## Dependence of the density of MoSe2 (R3m) on strain along [11-20] under uniaxial stress

Using HSE06+D3 in VASP 6.6.1, we search for the strain along [11-20] under uniaxial stress at which MoSe2 (R3m) has a density of 7.02 g/cm³, to within 0.01 g/cm³. Calculations are available only at -3, -2, -1 and 0 %.

The first run, at 0 %, gives 6.98 g/cm³. It is known that stretching a crystal usually lowers its density. As the result was too low, the search moved to −2 % and obtained 7.06 g/cm³. Drawing a straight line through the last two results gives about −1.0 % for the target. At −1 %, the nearest setting available, the result is 7.02 g/cm³. The target of 7.02 g/cm³ is thus met within the tolerance, and the search stops here.